In2Cu2Se3S (C2): finding the biaxial strain in the (100) plane that gives a chosen mean nearest-neighbour distance

We want to find the biaxial strain in the (100) plane at which In2Cu2Se3S (C2) has a mean nearest-neighbour distance of 2.359 Å, allowing a tolerance of 0.001 Å. The calculations use LDA in VASP 6.6.1. Only the settings 0, +1.5, +3 and +4.5 % were available for the runs.

We begin at 0 %, which yields 2.351 Å.

Because stretching a crystal usually moves its atoms apart, a result that is too low tells us which side of the range to try next. We therefore choose +3 % and obtain 2.367 Å.

From a straight line through the latest two values, the target falls at roughly +1.5 %. Running the nearest setting, +1.5 %, gives 2.359 Å.

This is within the tolerance, and the search ends with three runs in total.